### Selection of crystals that contain gallium by minimum direct gap

The search seeks, among 15 crystals that contain gallium, one with a minimum direct gap of 1.50 eV to within 0.10 eV, calculating each candidate in turn with PBEsol in VASP. The formation energy of each candidate, known from earlier calculations, is listed below.

```json
[
  {"candidate": "Al4Ga2As5P", "structure": "Cm", "formation energy (eV/atom)": -0.4004},
  {"candidate": "GaIn3P4", "structure": "P-43m", "formation energy (eV/atom)": -0.2371},
  {"candidate": "AlGa3SbP3", "structure": "R3m", "formation energy (eV/atom)": -0.3016},
  {"candidate": "ScAlGaInAs4", "structure": "Pm", "formation energy (eV/atom)": -0.3891},
  {"candidate": "Al3GaInAs5", "structure": "Imm2", "formation energy (eV/atom)": -0.3498},
  {"candidate": "Ga3B3AsN5", "structure": "Cm", "formation energy (eV/atom)": -0.3517},
  {"candidate": "Al3GaAs2P2", "structure": "P3m1", "formation energy (eV/atom)": -0.4572},
  {"candidate": "AlGa4As4P", "structure": "Imm2", "formation energy (eV/atom)": -0.3562},
  {"candidate": "GaInAg2S4", "structure": "I-42m", "formation energy (eV/atom)": -0.4603},
  {"candidate": "YGa2N3", "structure": "P3m1", "formation energy (eV/atom)": -0.7673},
  {"candidate": "GaInN2", "structure": "Pmmn", "formation energy (eV/atom)": -0.1076},
  {"candidate": "AlGaAsP", "structure": "Pm", "formation energy (eV/atom)": -0.4206},
  {"candidate": "YAl2Ga5O12", "structure": "R3", "formation energy (eV/atom)": -2.4193},
  {"candidate": "Ga4AsP3", "structure": "R3m", "formation energy (eV/atom)": -0.3744},
  {"candidate": "GaNO4", "structure": "I-4", "formation energy (eV/atom)": -0.7193}
]
```

Among crystals that contain gallium, a higher formation energy has mostly gone with a smaller minimum direct gap in earlier results. The choice of candidates follows this rule. Starting with Ga4AsP3, the result is 1.22 eV. Since the value is too low, GaInAg2S4 follows, with its lower formation energy of -0.4603 eV/atom. The result is 0.33 eV. With GaInAg2S4 the result moved away from the target, so formation energy is an imperfect guide. To raise the result, YGa2N3, with a lower formation energy of -0.7673 eV/atom, is calculated next: 1.44 eV. The search ends here, as this crystal fulfils the requirement.